Which of 14 crystals of space group I-4m2 has a volume per atom of 12.5 Å³, within 0.8 Å³? Candidates were calculated one at a time with r2SCAN in VASP 6.6.1.

Known values of the mean atomic mass for the candidates were as follows:

| candidate | mean atomic mass (u) |
|---|---|
| Cd4TeSeS2 | 90 |
| SnPb | 163 |
| TiNbSiGeO8 | 31 |
| GaIn2As2P | 80 |
| YNbO4 | 41 |
| MgHg2Te3 | 135 |
| Al3As2P | 44 |
| Cd3Te2S | 104 |
| Al2Ga3N5 | 33 |
| Si5Sn | 43 |
| Mg4CdO5 | 29 |
| AlIn2P3 | 58 |
| Be2Cd3TeS4 | 61 |
| AlB2As3 | 46 |

Previous results for crystals of space group I-4m2 indicated that the volume per atom mostly rose with the mean atomic mass, those with a higher mean atomic mass having a larger volume per atom. The search followed this.

The calculation for Si5Sn, taken first, gave 22.2 Å³. Being too high, the result pointed to a lower mean atomic mass. Mg4CdO5 (29 u) was calculated next and gave 12.7 Å³. This crystal met the target within the tolerance, so the search ended here.